Calculations with PBEsol in GPAW 26.7.0 tell us at which biaxial strain in the (001) plane the mean nearest-neighbour distance of TaNbRh6 (P4/mmm) equals 2.599 Å within 0.006 Å. Only the settings -4.5, -3, -1.5 and 0 % are available for a run, and the search stays within them.

A first run at 0 % returns 2.723 Å.

At this point the value is too high. The next run uses −3 %, because stretching a crystal usually moves its atoms apart, and it gives 2.641 Å.

The last two runs, joined by a straight line, point to about −4.5 %. At −4.5 %, the nearest available setting, we find 2.601 Å.

That is close enough to the target of 2.599 Å, and the search ends here.